## Matching a wanted density of states near the Fermi level within crystals that contain tantalum

Goal: find, among 13 crystals that contain tantalum, one with a density of states near the Fermi level of 0.217 states/eV per atom (±0.040 states/eV per atom). Each candidate is calculated in turn with PBEsol in VASP. For all candidates the mean atomic mass is known already:

```
candidate  structure  mean atomic mass (u)
TaC2          P6/mmm                 68.32
ScTaGeO        P-6m2                 78.63
TaNi2Si2      I4/mmm                 70.90
TaSi       rock salt                104.52
Ta2CN         P4/mmm                 96.98
TaSi3C4           Pm                 39.16
TaPd       CsCl type                143.69
TiTa            P3m1                114.41
TaGe       NiAs type                126.79
Ta2CS       P6_3/mmc                101.49
TaNb2Ru3      P4/mmm                111.66
TaSi3Ge3C         Cm                 61.89
TaSn2BiO6     P4/mmm                 72.33
```

For crystals that contain tantalum, previous calculations show mean atomic mass and density of states near the Fermi level mostly rising together: a higher mean atomic mass, a higher density of states near the Fermi level. The choice follows from that.

First up: Ta2CS, giving 0.362 states/eV per atom. Above the target. A lower mean atomic mass is tried with Ta2CN (96.98 u), which gives 0.362 states/eV per atom. Since the value is too high, the next candidate is ScTaGeO, whose mean atomic mass is lower (78.63 u). Result: 0.754 states/eV per atom. The result of ScTaGeO moved away from the target, so the mean atomic mass is only part of the picture. Since the value is too high, the next candidate is TaSi3C4, whose mean atomic mass is lower (39.16 u). Result: 0.225 states/eV per atom. So this one matches 0.217 states/eV per atom, and the search ends here.